For MgZnTe2 (P-4m2), the question is which biaxial strain in the (001) plane gives a mean nearest-neighbour distance of 2.7208 Å, within 0.0020 Å. Calculations with LAK, run in VASP, are used to answer it. Calculations are available only at the following settings: -4.5, -3, -1.5 and 0 %.

The first run, at -3 %, gives 2.7139 Å. Because stretching a crystal usually moves its atoms apart, a result that is too low tells us which side to search on. The next run uses 0 % and gives 2.7383 Å. A straight line through the last two runs reaches the target at about -2.2 %. The nearest available setting is -1.5 %, which gives 2.7250 Å. The target of 2.7208 Å lies between the results for -3 % and -1.5 %, which are neighbouring settings, but neither result is within the tolerance. The closer of the two is -1.5 %, at 2.7250 Å. A straight line between the two results reaches the target at about -2.1 %.

For reference, the runs described in this section are listed below in the order they were performed.

| strain (%) | mean nearest-neighbour distance (Å) |
|---|---|
| -3 | 2.7139 |
| 0 | 2.7383 |
| -1.5 | 2.7250 |